**Finding the share of N replaced by C that gives HfN (rock salt) a chosen density**

We seek the share of N replaced by C at which HfN (rock salt) has a density of 12.827 g/cm³, to within 0.050 g/cm³. The answer comes from PBE calculations run in CP2K. Calculations are available only at 0, 25, 50, 75 and 100 %.

The first setting tried is 75 %. It gives 12.943 g/cm³.

This value is too high. One run does not show which way to move, so a second run is made at 100 %. It gives 12.675 g/cm³.

Between 75 % and 100 % there is no further setting to try. The target of 12.827 g/cm³ lies between their results, yet both miss the tolerance. The nearer result, 12.943 g/cm³, belongs to 75 %. A linear estimate puts the crossing at about 86 %.